**Finding a given elastic constant C44 within crystals of two elements**

This search looks for an elastic constant C44 of 84.4 GPa, within 5.0 GPa, among 11 crystals of two elements, calculating one candidate at a time with r2SCAN+D3(BJ)-ATM in the unnamed plane-wave code.

Earlier calculations give the volume per atom of each candidate:

```json
[
  {"candidate": "VO2", "structure": "rutile", "volume per atom (Å³)": 9.7},
  {"candidate": "GaTe", "structure": "P6_3/mmc", "volume per atom (Å³)": 30.7},
  {"candidate": "InSe", "structure": "R3m", "volume per atom (Å³)": 29.8},
  {"candidate": "MgTe", "structure": "rock salt", "volume per atom (Å³)": 25.9},
  {"candidate": "SnO2", "structure": "rutile", "volume per atom (Å³)": 12.0},
  {"candidate": "HfO2", "structure": "rutile", "volume per atom (Å³)": 12.5},
  {"candidate": "MgCl2", "structure": "R-3m", "volume per atom (Å³)": 22.3},
  {"candidate": "RuSe2", "structure": "Pa-3", "volume per atom (Å³)": 17.6},
  {"candidate": "ZrC", "structure": "rock salt", "volume per atom (Å³)": 13.0},
  {"candidate": "AlP", "structure": "wurtzite", "volume per atom (Å³)": 20.4},
  {"candidate": "ZrN", "structure": "rock salt", "volume per atom (Å³)": 12.0}
]
```

Within crystals of two elements, earlier results indicate that the elastic constant C44 is mostly lower where the volume per atom is larger. This guides which candidate comes next.

1. Candidate one is ZrN, at 130.2 GPa.
2. The value exceeds the target, which points to a larger volume per atom. RuSe2, with 17.6 Å³, gives 86.3 GPa.

This is the crystal the search was looking for.